Finding a target shear modulus among crystals of space group Cm that contain silicon

Out of 12 crystals of space group Cm that contain silicon, we want one whose shear modulus comes to 48.4 GPa, with a tolerance of 2.0 GPa. The shear modulus is computed with SevenNet-0 in SevenNet 0.13.0, one candidate after another. The table below lists the volume per atom of each candidate, taken from earlier calculations.

```
candidate      volume per atom (Å³)
Mg2SiGeO6                    10.857
Be4SiGe3As4P4                18.661
Cu2HgSiTe3S                  26.456
In2SiGeO7                    12.930
TiSiC2                       11.701
Si7Ge4C                      19.418
Si7Ge4Sn                     22.559
Hf2TaNi2Si3                  14.798
NbSiC2                       11.634
Si2Sn3                       29.203
Si10GeSn4C                   22.142
Si6Ge3C                      19.058
```

We can use a trend from earlier results here. For crystals of space group Cm that contain silicon, those with a larger volume per atom mostly have a lower shear modulus. We start with Si6Ge3C, which gives 35.7 GPa. Too low. We pick Hf2TaNi2Si3, whose volume per atom is smaller at 14.798 Å³, and obtain 48.9 GPa. This crystal meets the target of 48.4 GPa within the tolerance, so we stop after two runs.